Runs with SevenNet-l3i5 in SevenNet 0.13.0 determine at which strain along [001] under uniaxial stress the density of MnGe4Te3Se2 (I4mm) equals 5.784 g/cm³, within 0.007 g/cm³. We can run calculations only at -1, 0, +1 and +2 %.

The first run, at 0 %, gives 5.836 g/cm³. The current result is too high, and stretching a crystal usually lowers its density. The next run therefore uses +2 % and yields 5.742 g/cm³. From a linear estimate on the last two points, the target lies at about +1.1 %. The run at the nearest setting, +1 %, gives 5.789 g/cm³. This lies within the tolerance of the target, so the search ends here.